Calculations with HISS+SOC in the unnamed code were used to establish at which biaxial strain in the (100) plane the density of CuBSe2 (I-42d) comes to 6.04 g/cm³, with a tolerance of 0.01 g/cm³. No settings other than -4.5, -3, -1.5 and 0 % are accessible in the calculations.

At 0 %, the first calculation yielded 5.74 g/cm³.

It is known that stretching a crystal usually lowers its density. Because the current value is too low, -3 % was chosen next, and it yielded 5.93 g/cm³.

A linear estimate from the last two results places the target near -4.7 %. The closest available setting is -4.5 %, which gave 6.03 g/cm³.

The target of 6.04 g/cm³ is thereby met within the tolerance, and the search was stopped.